The target is a density of 6.45 g/cm³ for Si3Sn7 (Imm2), with a tolerance of 0.01 g/cm³. The biaxial strain in the (001) plane is varied between runs, each calculated with PBEsol in VASP. At settings other than -2, -1, 0, +1 and +2 %, no runs could be done.

The calculation at 0 % serves as a starting point and gives 6.35 g/cm³. It is known that stretching a crystal usually lowers its density. With the current value too low, the search therefore moves to -1 %, where the result is 6.40 g/cm³. A straight line through the last two runs reaches the target at about -2.0 %. The nearest available setting is -2 %, which gives 6.45 g/cm³. This lies within the tolerance, and the search ends after three runs.

The following table records each run in the sequence in which it was made.

| strain (%) | density (g/cm³) |
|---|---|
| 0 | 6.35 |
| -1 | 6.40 |
| -2 | 6.45 |